### A search of crystals that contain indium for a given volume per atom

We look for a volume per atom of 18.32 Å³, within 0.60 Å³, among 12 crystals that contain indium. Each candidate gets its own PBEsol calculation in GPAW.

Already known for all candidates is the mean atomic mass, listed here:

```
candidate              mean atomic mass (u)
Y3AlIn2N6 (P3m1)                       50.6
Cs2NaInCl6 (Fm-3m)                     61.6
GaInSb2 (Pmmn)                        107.0
ScInO3 (R32)                           41.6
In2Ni3Pd3Sb2 (Pmm2)                    96.8
AlIn3Sb4 (Pmm2)                       107.3
InTlTe2 (I4/mcm)                      143.6
AlIn3As4 (P3m1)                        83.9
AlIn2SbAs2 (Imm2)                      88.0
ZnInGe (half-Heusler)                  84.3
InAgBi2 (P-6m2)                       160.2
Al5InAs4P2 (Pmm2)                      50.9
```

Among crystals that contain indium, those with a higher mean atomic mass mostly have a larger volume per atom. We use this trend to choose the next candidate.

1. First comes Y3AlIn2N6. The calculated volume per atom is 15.71 Å³.
2. The value falls short. A higher mean atomic mass should help, so Cs2NaInCl6 (61.6 u) is next. It gives 28.79 Å³.
3. A straight line through the two latest results hits the target at a mean atomic mass of roughly 52.8 u. The best match left is Al5InAs4P2 with 50.9 u. Its value is 22.88 Å³.

The search ends without a match. The results so far and the search rule place the wanted mean atomic mass between 50.6 u and 50.9 u. None of the untried candidates falls in that range. The closest result was 15.71 Å³, for Y3AlIn2N6.